## Dependence of the volume per atom of CuBSe2 (I-42d) on biaxial strain in the (100) plane

Calculations with LDA in VASP serve to find the biaxial strain in the (100) plane that brings the volume per atom of CuBSe2 (I-42d) to 16.20 Å³, to within 0.04 Å³. Calculations are available only at -4.5, -3, -1.5 and 0 %, so the answer must be chosen from these settings.

Starting at -4.5 % gives 15.49 Å³. Because stretching a crystal usually gives it more volume, a value that is too low calls for a move to -3 %. That setting gives 15.73 Å³. A straight line through the two latest results gives about -0.1 % for the target. The nearest available setting, 0 %, yields 16.21 Å³. This meets the target of 16.20 Å³ within the tolerance, and no further runs are needed.